Selecting a crystal from crystals of two elements by its cohesive energy

This section asks which of 10 crystals of two elements reaches a cohesive energy of 2.64 eV/atom, to within 0.09 eV/atom. Candidates are calculated one by one with Hartree-Fock in VASP. Structural relaxation preceded these calculations and was done with r2SCAN.

Each candidate's mean atomic mass is already available. The values are given below.

| candidate | structure | mean atomic mass (u) |
|---|---|---|
| AlP | P4_2/mnm | 29.0 |
| BaO | NiAs type | 76.7 |
| GaN | wurtzite | 41.9 |
| AlN | zinc blende | 20.5 |
| AlN | rock salt | 20.5 |
| BeO | wurtzite | 12.5 |
| CaSe | P6_3/mmc | 59.5 |
| CaF2 | fluorite | 26.0 |
| SnS2 | I-42d | 60.9 |
| TeO3 | R-3c | 43.9 |

Among crystals of two elements, a higher mean atomic mass mostly goes with a lower cohesive energy, as earlier results show. The search uses this to choose the next candidate.

The first calculation is for SnS2. It yields a cohesive energy of 1.90 eV/atom. Since the result is too low, GaN is chosen next for its lower mean atomic mass of 41.9 u. It yields 2.49 eV/atom. A result that is too low calls for a lower mean atomic mass. The candidate AlP has 29.0 u. It yields 2.60 eV/atom. AlP gives 2.60 eV/atom, which meets the target. In total, three runs were needed.